Finding the isotropic strain that gives SiO2 (P3_221) a target band gap

At which isotropic strain does the band gap of SiO2 (P3_221) come to 5.53 eV, within 0.02 eV? We answer this with calculations using PBE in the unnamed plane-wave code. Runs are possible only at 0, +0.75, +1.5, +2.25 and +3 %, and the search therefore stays within this set.

The first run, at 0 %, gives 5.68 eV. The value from the first run is too high. That run used an extreme setting, so the search moves to the one side left open and tries +0.75 %. The result is 5.62 eV. Since the last step helps but does not reach the target, we move on to +1.5 % and find 5.54 eV. The result meets the target of 5.53 eV within the tolerance, so the search stops here.

All runs from this protocol appear below, in the order we carry them out.

| strain (%) | band gap (eV) |
|---|---|
| 0 | 5.68 |
| 0.75 | 5.62 |
| 1.5 | 5.54 |